**Determination of the pressure at which TiCrAlC (P3m1) attains a specified volume per atom**

The question considered is which pressure brings the volume per atom of TiCrAlC (P3m1) to 12.12 Å³, with a tolerance of 0.03 Å³. It is answered by SevenNet-l3i5 calculations in SevenNet. The search is restricted to the computed settings, namely 0, 2, 4 and 6 GPa.

Starting at 0 GPa, the value obtained is 12.50 Å³. As pressure lowers the volume per atom, and the value obtained so far was too high, the search continued with 4 GPa. The result was 12.14 Å³. With this result the target of 12.12 Å³ is met within the tolerance, and the search ends.